We vary the strain along [001] under uniaxial stress for Sr2TiSnO6 (I4/m). The goal is a volume per atom of 12.69 Å³, within 0.01 Å³. The calculations use CHGNet 0.3.0+D3(BJ) in the chgnet package. The runs are limited to -1.6, -0.8, 0, +0.8 and +1.6 %.

We begin with +1.6 %. This gives 12.77 Å³. The last result was too high. The next step follows from the fact that stretching a crystal usually gives it more volume. We therefore try +0.8 %. The run gives 12.73 Å³.

By a straight line through the last two points, the target lies at about 0.00 %. We run at 0 %, the nearest setting. This gives 12.69 Å³. The tolerance is met. The search took three runs in total.